**Searching crystals of space group Imma that contain sulfur for a target shear modulus**

Candidates from a set of 9 crystals of space group Imma that contain sulfur are calculated one at a time with PET-OMAD-S in UPET 0.3.1, until one shows a shear modulus of 28.95 GPa within 0.50 GPa. Earlier calculations report the mean nearest-neighbour distance of all candidates, and the table below summarises these values.

\begin{tabular}{lr}
\hline
candidate & mean nearest-neighbour distance (Å) \\
\hline
HfWS4 & 2.4394 \\
Pb2SeS & 2.9821 \\
Pb4Se3S & 2.9909 \\
TiSnS4 & 2.4518 \\
K2Li2TeS & 2.8194 \\
HfSnS4 & 2.5437 \\
MgAlInS4 & 2.4539 \\
K2Li2SeS & 2.7623 \\
ZrSnS4 & 2.5500 \\
\hline
\end{tabular}

In earlier results for crystals of space group Imma that contain sulfur, the shear modulus is mostly lower where the mean nearest-neighbour distance is larger. This guides which candidate we examine next.

The search begins with HfWS4, which yields 32.81 GPa. Since the result is too high, the next candidate has a larger mean nearest-neighbour distance. For ZrSnS4 (2.5500 Å), we obtain 26.92 GPa. A linear estimate from the last two points suggests a mean nearest-neighbour distance near 2.5119 Å. The closest remaining candidate is HfSnS4, at 2.5437 Å, giving 28.76 GPa. With this result, the search finds the crystal that matches the target of 28.95 GPa.